Cd5Hg2Te6Se (Imm2): the biaxial strain in the (001) plane that gives a chosen density

The density of Cd5Hg2Te6Se (Imm2) is to be brought to 6.230 g/cm³, within 0.007 g/cm³, by choosing the biaxial strain in the (001) plane. The calculations use the unnamed code with r2SCAN. Calculations can be done at 0, +1, +2 and +3 % and at no other setting.

The first run, at 0 %, gives 6.246 g/cm³. It is known that stretching a crystal usually lowers its density. With the current value too high, the search continues at +2 %, which yields 6.177 g/cm³. The results at 0 % and +2 % enclose the target. The next run is therefore at +1 %, between them, and yields 6.209 g/cm³. No available setting meets the target. The target of 6.230 g/cm³ falls between the results of the neighbours 0 % and +1 %, neither of which is close enough, and the nearer one is 0 % at 6.246 g/cm³. Linear interpolation places the target at about +0.4 %.